We seek the pressure at which the lattice parameter a of YZn (CsCl type) equals 3.4621 Å to within 0.0010 Å. The calculations use LDA as implemented in Quantum ESPRESSO. Runs are limited to 0, 0.5, 1 and 2 GPa, and no intermediate settings are available.

A first calculation is made at 0 GPa and gives 3.4709 Å. Physically, pressure usually shortens the lattice parameters. As the value so far is too high, the next run was made with 1 GPa, which yields 3.4552 Å.

From the last two runs, a linear estimate puts the target at roughly 0.56 GPa. The run at 0.5 GPa, the nearest available setting, gives 3.4628 Å. This lies within the tolerance, and the search is complete after three runs in total.